### Target volume per atom: a search among crystals of space group Immm

The aim is to find, among 10 crystals of space group Immm, one with a volume per atom of 20.624 Å³ within 0.400 Å³. Candidates are calculated one by one using r2SCAN in VASP. The mean atomic mass of each candidate is already known and is listed below.

| candidate | mean atomic mass (u) |
|---|---|
| TaNb3Al4O16 | 34.32 |
| GaIn3Te3Se | 109.49 |
| Sc2Ga2InN5 | 41.42 |
| ZrHf3O8 | 62.89 |
| Ca2CuO3 | 31.95 |
| ScIn2N3 | 52.77 |
| Si3PbO8 | 34.95 |
| ZrGe3O8 | 36.43 |
| Y2ScN3 | 44.13 |
| Hf3GaN2 | 105.53 |

The search draws on a trend seen in earlier results for crystals of space group Immm, where a higher mean atomic mass mostly comes with a larger volume per atom.

The first candidate is Si3PbO8, with a calculated volume per atom of 9.299 Å³. As the value falls short of the target, a crystal with a higher mean atomic mass is chosen next. This is Hf3GaN2, at 105.53 u, and the result is 14.195 Å³. The last result is short of the target, so the search moves to GaIn3Te3Se, which has a higher mean atomic mass (109.49 u). It returns 27.943 Å³. After three runs, the workflow stops without finding a suitable crystal. The rule that guided the search, taken together with the values obtained, places the required mean atomic mass between 105.53 u and 109.49 u. No untried candidate lies within that interval. The nearest value came from Hf3GaN2, with 14.195 Å³.